Goal: a density of 11.88 g/cm³ (within 0.02 g/cm³) for TaNbC (P3m1), reached by changing the biaxial strain in the (0001) plane. Calculations were done with LDA in SIESTA 5.4.2. The possible settings were -1.5, -0.75, 0, +0.75 and +1.5 %, and runs were restricted to these.

We started at 0 %, which gave 11.75 g/cm³.

Because stretching a crystal usually lowers its density and the last result was too low, the next setting followed directly: -0.75 %. Its run gave 11.87 g/cm³.

With that, the target was met and the search was closed.